We want the strain along [100] under uniaxial stress that brings the transverse strain of CuAgS (Cmcm) to 0.55 %, allowing 0.10 % either way. Calculations with PBEsol in VASP settle this. The settings we can compute are limited to -2.4, -1.2, +1.2 and +2.4 %.

To begin with, we calculate at +2.4 % and get -1.18 %. The value so far is too low. Since a crystal that is stretched in one direction usually shrinks across it, the next setting to try is +1.2 %, which gave -0.60 %. A linear estimate based on the last two runs gives about -1.2 %. The closest available choice is -1.2 %, which yields 0.59 %. This is close enough to the target of 0.55 %, and the search ends after three runs.